**Reaching a target minimum direct gap in Ba4Sn5PbO15 (P4/mmm) by varying the shear strain between [100] and [001]**

Goal: a minimum direct gap of 1.54 eV for Ba4Sn5PbO15 (P4/mmm), within 0.01 eV, by choosing the shear strain between [100] and [001]. Method: LDA, run in VASP 6.6.1. Only the settings 0, +2.25, +4.5 and +6.75 % are open to us.

First run: at 0 %, the result is 1.77 eV. The first run used an extreme setting. Its value is too high. Only settings on one side remain. The next run uses +2.25 %. It gives 1.74 eV. The direction was correct. The step was too short. At +4.5 %, further along, the value is 1.66 eV. The last two runs define a straight line. That line hits the target at roughly +7.9 %. The run at +6.75 %, the nearest setting, gives 1.55 eV. This falls within the tolerance. No further runs are needed.